**Screening of crystals that contain vanadium by formation energy**

Target for this search: a formation energy of -1.2418 eV/atom, within 0.0800 eV/atom, among 13 crystals that contain vanadium. The candidates are calculated one by one with PBEsol in the unnamed plane-wave code. The candidates and their volume per atom, as obtained in earlier calculations, are as follows.

| candidate | volume per atom (Å³) |
|---|---|
| Ta2VN3 (P-62m) | 10.663 |
| V5S4 (I4/m) | 13.581 |
| HfNbVN3 (I4mm) | 10.353 |
| VCoSi (Pnma) | 11.667 |
| VWGe (I4mm) | 14.230 |
| V7Pt (Im-3m) | 13.075 |
| VInO3 (Pnma) | 10.651 |
| V2Zn5Pt (C222) | 13.750 |
| TiNb2VO8 (Cm) | 12.507 |
| Ti2VMoSi4 (Pmm2) | 14.092 |
| LiVFeO4 (Cmcm) | 10.487 |
| V2W (I4/mmm) | 13.794 |
| VPb2O4 (I4/mmm) | 13.308 |

For crystals that contain vanadium, previous results indicate that the formation energy is mostly higher when the volume per atom is larger. This is used to order the candidates.

1. For VCoSi, the first candidate, the calculation gave -0.6656 eV/atom.
2. Too high. Following the rule of thumb, Ta2VN3 was chosen next for its smaller volume per atom of 10.663 Å³, and it gave -1.2974 eV/atom.

This identifies the crystal in question, and no further candidates were examined.